At which biaxial strain in the (110) plane does the strain normal to the plane of Ba2TiSnO6 (P4/mmm) reach −1.2 %, within 0.1 %? I answer this with PBEsol calculations in VASP 6.6.1. I can run calculations only at the following settings: -2, -1, +1 and +2 %.

At −1 %, the result is 0.7 %. The value so far is too high. Since a crystal that is stretched in a plane usually gets thinner across it, I moved to +2 %, which gives −1.2 %. This meets the target within the tolerance, which ends the search after two runs.